Which share of Ni replaced by Al brings the maximum zone-centre vibration frequency of NiCuO2 (R-3m) to 673 cm⁻¹ within 5 cm⁻¹? Runs with r2SCAN in the unnamed plane-wave code answer this. The search is limited to 0, 33.3, 66.7 and 100 %. Runs at other settings are not possible.

We start at 33.3 %. The result is 700 cm⁻¹. The value is too high, but the direction is not yet known. A second run at 0 % gives 672 cm⁻¹.

The result meets the tolerance. We stop here. An interpolation between runs puts exactly 673 cm⁻¹ at about 1.2 %.